### Minimum direct gap as a selection criterion for crystals that contain carbon

This section describes a search among 11 crystals that contain carbon for one whose minimum direct gap equals 2.4 eV, within 0.1 eV. Each candidate is calculated individually with PBE0 in the unnamed code. The atomic positions and cell parameters were fixed at the result of a preceding relaxation with PBEsol. The table below gives the known mean atomic mass of every candidate.

```
candidate        mean atomic mass (u)
Al2TeC (R3m)                     48.4
Ge2SnC3 (Imm2)                   50.0
SiC (R3m)                        20.0
Si2SnC3 (Imm2)                   35.2
Ge2CO6 (C222)                    28.1
Si4PbC5 (I-4m2)                  38.0
Si3SnC4 (P3m1)                   31.4
Si4GeC5 (I-4m2)                  24.5
BC2N (P222_1)                    12.2
TiSi4C5 (I-4m2)                  22.0
Si4SnC5 (I-4m2)                  29.1
```

Previous calculations on crystals that contain carbon show a tendency for the minimum direct gap to be smaller when the mean atomic mass is higher. This tendency informs the choice of the next candidate.

The first candidate is Si2SnC3, whose minimum direct gap comes out as 2.7 eV. Being above the target, this result points to a crystal with a higher mean atomic mass. Al2TeC, whose mean atomic mass is 48.4 u, gives 1.7 eV. The straight line through the two latest results reaches the target at a mean atomic mass near 39.2 u. Si4PbC5, whose mean atomic mass of 38.0 u is the closest among those left, gives 2.4 eV. This crystal meets the criterion, and no further candidates need to be examined.